This search looked among 12 crystals that contain silver for one with a volume per atom of 23.25 Å³, within 0.50 Å³. Candidates were calculated one after another using SevenNet-l3i5+D3(BJ) in SevenNet. The following table lists the mean atomic mass of each candidate, which was known before any calculation.

| candidate | structure | mean atomic mass (u) |
|---|---|---|
| AgBiPCl | Pmn2_1 | 95.8 |
| CuAgBr2 | P3m1 | 82.8 |
| Ag3PS4 | Pmn2_1 | 60.4 |
| NaAgHI | P4mm | 64.7 |
| Zr2AlAgO6 | Pmm2 | 41.3 |
| GaAgTeSe | I2_12_12_1 | 96.0 |
| Zn2AlAgS2O2 | Fmm2 | 45.2 |
| Ag2CO3 | P2_1/m | 46.0 |
| LaAgSO | P3m1 | 73.7 |
| AlAgO2 | P6_3/mmc | 41.7 |
| YAgI2F2 | R3m | 81.4 |
| AgBiO2 | P4mm | 87.2 |

Earlier results for crystals that contain silver showed that those with a higher mean atomic mass mostly had a larger volume per atom. This guided the choice of candidates.

The search started from AlAgO2, which gave 11.12 Å³. This was too low, so a crystal with a higher mean atomic mass came next: AgBiO2, with a mean atomic mass of 87.2 u. It gave 15.22 Å³. The result was below the target, and the next candidate was chosen with a higher mean atomic mass. This was GaAgTeSe (96.0 u), which gave 27.41 Å³. A straight line through the last two results put the target at a mean atomic mass of about 93.0 u. Of the crystals left, AgBiPCl came nearest (95.8 u), and it gave 22.86 Å³. With this, the crystal matching 23.25 Å³ had been found, after four runs.